Finding the biaxial strain in the (0001) plane that gives CoO (R-3m) a chosen density of states near the Fermi level

For CoO (R-3m), the aim is a density of states near the Fermi level of 0.828 states/eV per atom, within 0.005 states/eV per atom. The biaxial strain in the (0001) plane is varied, and each setting is calculated with PBEsol in VASP. Calculations are available only at -1, -0.5, 0, +0.5 and +1 %.

The initial run is made at −0.5 % and gives 0.849 states/eV per atom. The target lies below this value. A second run at −1 % is needed to see which way the value moves. It returns 0.827 states/eV per atom. With this value the target is reached within the tolerance. The search is complete. Between the runs, the value would equal 0.828 states/eV per atom at roughly −0.977 %.